**Screening crystals of three elements for a target density**

This search aimed to find, among 9 crystals of three elements, one whose density came within 0.30 g/cm³ of 4.04 g/cm³. Each candidate was calculated in turn with PBEsol using VASP 6.6.1. The table below gives the mean atomic mass of every candidate, which was known beforehand.

\begin{tabular}{lrr}
\hline
candidate & structure & mean atomic mass (u) \\
\hline
NbAl10Mo & P312 & 38.22 \\
NbVN2 & Imm2 & 42.97 \\
NbVS4 & Cmmm & 45.35 \\
InCu3O2 & P2 & 56.24 \\
Ta2Co9Mo & R-3m & 82.35 \\
GaPt9Sn2 & P-3m1 & 171.91 \\
HfSnS4 & P2\_1/m & 70.91 \\
Co2NiCu & I4/mmm & 60.03 \\
TaAl10Re & P312 & 53.08 \\
\hline
\end{tabular}

The choice was guided by earlier results for crystals of three elements, in which a higher mean atomic mass mostly went with a higher density. The first candidate was GaPt9Sn2, whose density came out as 18.27 g/cm³. To bring the value down, the search moved to a lower mean atomic mass: NbVS4, with 45.35 u, gave 4.13 g/cm³. This crystal met the target within the tolerance, which concluded the search after two runs.